## Pressure as a route to a target density in Sr2CoWS6 (Fm-3m)

Which pressure gives Sr2CoWS6 (Fm-3m) a density of 5.3 g/cm³, within 0.1 g/cm³, is determined here by calculations with PET-OMat-S in UPET. Runs could be performed at 0, 2, 4 and 8 GPa and at no other settings.

The search begins at 0 GPa, which gives 4.8 g/cm³. Here the value was too low, and pressure raises the density. The next setting chosen on that basis was 4 GPa, giving 5.1 g/cm³.

The last two runs, joined by a straight line, point to about 6.7 GPa. The closest available setting, 8 GPa, gives 5.3 g/cm³. Since this is within the tolerance of the target value, the search was complete after three runs.